### Looking through films that contain phosphorus for a given electron affinity

Our task is to find, among 10 films that contain phosphorus, a crystal with an electron affinity of 3.45 eV, within 0.05 eV. Each candidate gets its own HSE06@PBE calculation in GPAW 26.7.0. We don't relax the structures in these runs. That step uses PBEsol, a different method, and happens first.

We know the band gap of every candidate from earlier calculations. The table shows them.

```
candidate          crystal structure                    film  band gap (eV)
LiZnPS4(100)                     I-4                   5.7 Å            3.9
AlInAsP(010)                      Cc                   4.1 Å            2.6
GaIn2P3(100)                    Imm2                   4.0 Å            2.5
Cd4BiPCl2(11-20)                   –  9 Å, Bi at the surface            1.4
Ga2InAsP2(010)                  Imm2                  18.0 Å            1.2
Mg2Be4P3N(010)                    Cm                   5.3 Å            1.5
Al2GaP3(010)                    Imm2                  17.4 Å            1.8
Sr2InPO6(110)                  Fm-3m                   8.2 Å            1.7
Al2Ga2SbAsP2(010)                 Cm                   4.0 Å            2.4
Al2GaIn2P5(010)                   Cm                   6.0 Å            1.3
```

We lean on a trend from earlier results. In films that contain phosphorus, the ones with a larger band gap mostly show a smaller electron affinity, and that tells us where to look. We try AlInAsP(010) first and find 3.39 eV. The result is below the target, so we go for a smaller band gap. With GaIn2P3(100), at 2.5 eV, we get 3.39 eV. Too low. We move to a smaller band gap and take Al2Ga2SbAsP2(010), whose band gap is 2.4 eV. It gives 3.46 eV. This crystal fits 3.45 eV, and the search ends here after three runs.